The question here is which isotropic strain brings the energy above the undeformed crystal of BN (P6_3/mmc) to 20 meV/atom, with a tolerance of 3 meV/atom. The runs were done with PBE+D3(BJ) in the unnamed code. Only the settings -3, -2.4, -1.8, -1.2 and -0.6 % are available for runs.

Our first run is at -2.4 %. It yields 38 meV/atom. Because the energy rises as the crystal is deformed further, a value that is too high calls for -1.8 % next. This run gives 21 meV/atom. That is within the tolerance, which ends the search after two runs.